**On locating a prescribed minimum direct gap among crystals that contain aluminium**

The aim is to identify, among 12 crystals that contain aluminium, one with a minimum direct gap of 4.463 eV within 0.080 eV. The candidates are calculated one after the other with LDA in SIESTA 5.4.2.

The volume per atom of each candidate is known from earlier calculations and is listed in the table below.

| candidate | structure | volume per atom (Å³) |
|---|---|---|
| AlGa5N6 | P3m1 | 11.017 |
| Al3Ga3As5N | Pmm2 | 20.292 |
| AlN | R3m | 10.226 |
| Sc2AlInN4 | P-4m2 | 13.216 |
| Al2In4Sb3P3 | Cm | 27.464 |
| AlGaSbAs | P3m1 | 25.358 |
| Al2Os | I4/mmm | 13.517 |
| Al2InAs3 | I-4m2 | 24.104 |
| AlInAsP | Pmm2 | 23.658 |
| AlInCu2O4 | C2/m | 11.433 |
| Al2S3 | P-3m1 | 17.962 |
| YScAlN3 | Imm2 | 11.206 |

The choice is guided by a trend seen in earlier results for crystals that contain aluminium: among them, a larger volume per atom mostly goes with a smaller minimum direct gap.

A value of 1.988 eV results for Sc2AlInN4, the first candidate. A crystal with a smaller volume per atom is needed because the last value is too low. The choice falls on AlN (volume per atom 10.226 Å³), which gives 4.494 eV. Since this value lies within the tolerance, the crystal is identified as the one that was sought, two runs having been made in all.